The task is to find which of 11 crystals that contain lead has an effective electron mass of 0.300 mₑ, within 0.020 mₑ. The effective electron mass is calculated for one candidate at a time with LDA in CP2K. Geometries were taken from a prior relaxation with PBEsol.

Earlier calculations give the following values of minimum direct gap for the candidates.

```
candidate     structure  minimum direct gap (eV)
TiSnPb2O6          Pmm2                    1.923
Ge2Pb3Te5          R-3m                    0.551
Pb6Te2SeS3         P3m1                    0.667
TiSnPb2O6         Fm-3m                    2.444
ZnHgPb2S4            Cm                    0.816
Pb3SeS2            P31m                    0.991
Hg6Pb2Te6SeS        R3m                    0.659
Ge2PbTe2Se           P1                    0.598
Pb5Te2S3           R-3m                    0.354
PbGeO3             C2/m                    1.365
Al2PbS4            Cccm                    2.413
```

Earlier results for crystals that contain lead show that those with a larger minimum direct gap mostly have a larger effective electron mass. This guides the choice of candidates.

1. The search begins with Ge2Pb3Te5, which gives 0.101 mₑ.
2. The result is too low. The next candidate therefore has a larger minimum direct gap: PbGeO3, at 1.365 eV, which gives 0.614 mₑ.
3. A linear estimate from the last two results puts the target near a minimum direct gap of 0.867 eV. The nearest remaining candidate is ZnHgPb2S4 (0.816 eV), which yields 0.196 mₑ.
4. A straight line through the last two results places the target at a minimum direct gap of about 0.953 eV. Of the remaining candidates, Pb3SeS2 comes closest, at 0.991 eV, and gives 0.241 mₑ.

The search concludes with no crystal identified. By the guiding rule and the values obtained in four runs, the minimum direct gap of the wanted crystal should lie between 0.991 eV and 1.365 eV. Among the candidates not yet tried, none has a minimum direct gap in that range. Of the results, Pb3SeS2 came closest, at 0.241 mₑ.